### Dependence of the mean nearest-neighbour distance of Al6AsP5 (P-4m2) on pressure

This section determines, by PBE calculations in GPAW, the pressure that brings the mean nearest-neighbour distance of Al6AsP5 (P-4m2) to 2.389 Å within 0.002 Å. Runs can be performed at 0, 1, 2, 3 and 4 GPa, and at no other setting.

A first calculation at 0 GPa returns 2.398 Å.

Present result: too high. Relevant relation: pressure usually brings the atoms closer together. Next setting: 2 GPa. Result at 2 GPa: 2.379 Å.

From the last two runs a linear estimate gives about 0.9 GPa, so the next run is at 1 GPa, the nearest setting to it. It returns 2.388 Å.

The result lies within the tolerance, so the search ends here.